A crystal with a minimum direct gap of 0.241 eV (tolerance 0.050 eV) is sought among 16 crystals that contain tellurium. Each candidate is calculated in turn, using PBE+D4 in CP2K. The calculations used structures previously relaxed with PBEsol.

Already available for all candidates is the mean atomic mass:

| candidate | structure | mean atomic mass (u) |
|---|---|---|
| ZnTe | P6_3mc | 96.5 |
| Mg3Te2S | P3m1 | 60.0 |
| Rb2TeO3 | C2/m | 57.8 |
| ZnGa2Te4 | I-4 | 102.2 |
| Zn4TeSe2S | Pm | 72.4 |
| MgCd4Te2Se3 | R3m | 96.6 |
| CdHg2Te3 | C2 | 149.4 |
| ZnCdTe2 | I-42d | 108.2 |
| Zn2HgTe3 | P3m1 | 119.0 |
| Cd3Hg2Te5 | I-4m2 | 137.6 |
| Zn5Te3S2 | R3m | 77.4 |
| MgZn2Te2Se | Imm2 | 81.5 |
| AlCuTe2 | I-42d | 86.4 |
| Cd6TeSe2S3 | Cm | 88.0 |
| Mg2HgTe3 | P3m1 | 105.3 |
| ZnCdTe2 | R3m | 108.2 |

The selection was guided by earlier results for crystals that contain tellurium, according to which those with a higher mean atomic mass mostly have a smaller minimum direct gap.

Starting with ZnGa2Te4, a minimum direct gap of 1.348 eV is obtained. Since the result is too high, Cd3Hg2Te5 follows, its mean atomic mass being higher at 137.6 u. It gives 0.242 eV. Target reached by Cd3Hg2Te5 (0.242 eV). The search ends after two runs.